The task is to pick out, from 13 films that contain aluminium, one that has a minimum direct gap of 0.85 eV within 0.07 eV. We calculate the minimum direct gap for a single candidate at a time with PBE, run in the unnamed plane-wave code. For each candidate we also know the mean nearest-neighbour distance from previous calculations. These values are collected in the following table.

| candidate | crystal structure | film | mean nearest-neighbour distance (Å) |
|---|---|---|---|
| AlGa2P3(010) | Imm2 | 11.7 Å | 2.361 |
| TaAlN2O(010) | Cc | 9.2 Å | 1.812 |
| AlGaIn2Sb4(010) | Cm | 9.1 Å | 2.731 |
| AlN(10-10) | wurtzite | 5.4 Å | 1.801 |
| AlBN2(010) | Pmc2_1 | 15.1 Å | 1.665 |
| Al3As2P(11-20) | P3m1 | 10.0 Å | 2.408 |
| Al2GaIn2P5(11-20) | R3m | 4.0 Å | 2.354 |
| Al2Ga2InAs2P3(010) | Cm | 6.0 Å | 2.409 |
| AlGaInAs3(010) | Imm2 | 8.3 Å | 2.503 |
| Al3AsN2(100) | Imm2 | 6.6 Å | 1.947 |
| KAlF4(100) | I-4m2 | 18.3 Å | 1.878 |
| AlInSbN(11-20) | P3m1 | 3.9 Å | 2.080 |
| Al2PN(11-20) | P3m1 | 12.2 Å | 1.997 |

Earlier results for films that contain aluminium show that those with a larger mean nearest-neighbour distance mostly have a smaller minimum direct gap, and we can use this to guide our choice.

To get started, we calculate AlInSbN(11-20) and obtain 1.42 eV.

To bring the value down toward the target, we pick a crystal with a larger mean nearest-neighbour distance, namely Al2GaIn2P5(11-20) with 2.354 Å. It yields 2.14 eV.

With Al2GaIn2P5(11-20), the value went the wrong way, so the mean nearest-neighbour distance cannot be the only thing that counts. The search goes on. Since the result is too high, the next candidate should have a larger mean nearest-neighbour distance. AlGaIn2Sb4(010), at 2.731 Å, gives 0.91 eV.

The calculation for AlGaIn2Sb4(010) gives 0.91 eV, which meets the target of 0.85 eV. The search took three runs.